Screening crystals that contain caesium by volume per atom

Our aim was to identify, among 13 crystals that contain caesium, a crystal with a volume per atom of 17.78 Å³ to within 1.00 Å³. Each candidate's volume per atom was calculated in turn with PBE in GPAW. Below, each candidate appears with its mean atomic mass, which was available from the outset.

```
candidate,structure,mean atomic mass (u)
Cs2Ge2I3Br3,Pmmm,103.15
Cs2NaGaF6,Fm-3m,47.25
Cs2Ag2I3Cl3,Fmm2,96.86
Cs2Se,P6_3/mmc,114.93
CsSrCl3,P1,65.38
Cs2SrPbF6,Fm-3m,67.46
CsRbSnBr4Cl2,I-4m2,80.84
Cs2HI,P4/mbm,98.43
Cs2PbCl6,Fm-3m,76.19
Cs2GaTlBr3F3,R3m,83.66
CsRb3I2Br2,I4/mmm,100.37
CsCuCl3,P6_3/mmc,60.56
Cs2GePbI6,P4/m,130.71
```

The selection was guided by the trend seen earlier for crystals that contain caesium, in which a higher mean atomic mass mostly comes with a larger volume per atom.

The first candidate was CsCuCl3, whose volume per atom came out as 28.18 Å³.

With the value above the target, we moved to Cs2NaGaF6, whose mean atomic mass of 47.25 u is lower, and found 17.37 Å³.

That matches the target of 17.78 Å³, and the search was complete.